At which strain along [0001] under uniaxial stress does the mean nearest-neighbour distance of ZrHfTiN3 (P3m1) equal 2.2015 Å, within 0.0004 Å? PET-MAD-S 1.6 calculations in UPET are used to answer this. Runs are available at -2, -1, 0, +1 and +2 % and at no intermediate or further settings.

A first run at 0 % results in 2.2054 Å. Because stretching a crystal usually moves its atoms apart, a value that is too high indicates which side to search. The next setting was -1 %, and the result was 2.2035 Å. The straight line through the two most recent results crosses the target at about -2.1 %. At -2 %, the nearest setting available, the result is 2.2016 Å. This meets the target within the tolerance. The search stops here, with three runs made in total.